At what pressure does the density of Ba2Zr3PbO9 (P4/mmm) reach 7.11 g/cm³, within 0.02 g/cm³? Calculations with PET-MAD-S 1.6 in UPET are used to answer this. Runs can be performed only at 0, 2.5, 5, 7.5 and 10 GPa.

The initial run is made at 2.5 GPa and gives 6.89 g/cm³. The value so far is too low. Since pressure raises the density, the next setting is 7.5 GPa, which gives 7.08 g/cm³. The last step went the right way but not far enough, so the next run is at 10 GPa, further on. It gives 7.17 g/cm³. Between the adjacent settings 7.5 GPa and 10 GPa the result passes through the target of 7.11 g/cm³, but neither value is within the tolerance. The best available is 7.5 GPa, at 7.08 g/cm³. By linear interpolation the target would be reached at about 8.3 GPa.